The aim of this part was to find the strain along [0001] under uniaxial stress at which the maximum atomic spin moment of HfNbCrN3 (P3m1) reached 2.12 μB, within 0.01 μB. To answer this, calculations were run with PBEsol in VASP. For this question, the available settings were -1, 0, +1 and +2 %, and each run used one of these values.

The first setting tried was 0 %, and the result was 2.16 μB.

The value was above the target. Since one run could not show the direction, a second run was made at -1 %, which gave 2.12 μB.

The result was within the tolerance, and the search ended here after two runs.